# Which biaxial strain in the (001) plane gives Ge3C (P2/m) the wanted mean nearest-neighbour distance

Target: a mean nearest-neighbour distance of 2.0385 Å, within 0.0010 Å, for Ge3C (P2/m). Setting varied: biaxial strain in the (001) plane. Method: r2SCAN in the unnamed code. The accessible settings are limited to -1.2, 0, +1.2 and +2.4 %.

Run one, at +1.2 %: 2.0288 Å. The value so far is too low. Since stretching a crystal usually moves its atoms apart, the next run uses +2.4 %, which gives 2.0383 Å. This matches the target within the tolerance. The search ends here, after two runs.